## Finding a suitable surface energy among films that contain tin

Among 12 films that contain tin, we look for one with a surface energy of 1.1 J/m², within 0.1 J/m². The surface energy is calculated with PBE using the unnamed plane-wave code, for one candidate after another.

The following table shows the mean nearest-neighbour distance of the candidates, as found in earlier calculations.

| candidate | crystal structure | film | mean nearest-neighbour distance (Å) |
|---|---|---|---|
| Ge2Sn2C(010) | Cm | 5.9 Å | 2.262 |
| Si3GeSn2C4(11-20) | P3m1 | 6.9 Å | 1.985 |
| Sn3N4(0001) | P6_3/m | 5.2 Å | 2.028 |
| TaSi2SnC2(11-20) | P3m1 | 9.3 Å | 2.038 |
| Zr2SnC(11-20) | P6_3/mmc | 5.1 Å | 2.401 |
| ZnSnN2(100) | Pca2_1 | 8.9 Å | 2.000 |
| GeSnTeSe(11-20) | R3m | 10.6 Å | 2.703 |
| IrSn4(110) | Ccce | 11.3 Å | 2.710 |
| SnO2(100) | P4_2/nmc | 10.8 Å | 2.078 |
| Nb2VSn(010) | Ama2 | 3.7 Å | 2.561 |
| SnPb3Te3Se(110) | P4/mmm | 12.9 Å | 3.023 |
| Si2Ge3Sn6Pb(100) | C2 | 19.9 Å | 2.680 |

For films that contain tin, a larger mean nearest-neighbour distance has mostly gone together with a lower surface energy in earlier results. We use this to decide which candidate to try.

The search starts with GeSnTeSe(11-20), which gives 0.3 J/m².

Below the target: a smaller mean nearest-neighbour distance is needed, and Ge2Sn2C(010), at 2.262 Å, gives 0.3 J/m².

As the value falls short of the target, a crystal with a smaller mean nearest-neighbour distance is chosen next. This is Si3GeSn2C4(11-20), at 1.985 Å, and the result is 1.1 J/m².

Since the result lies within the tolerance of the target, this is the crystal we were searching for.